The density of Ti (hcp) is to reach 4.87 g/cm³, within 0.02 g/cm³, by a suitable choice of pressure. Calculations with PBEsol in the unnamed plane-wave code find it. The search is restricted to 0, 3, 6, 9 and 12 GPa, since no other settings can be run.

The first run, at 0 GPa, gives 4.75 g/cm³.

So far the result is too low, and pressure raises the density. This points to 3 GPa, which gives 4.87 g/cm³. This lies within the tolerance, so the search ends after two runs.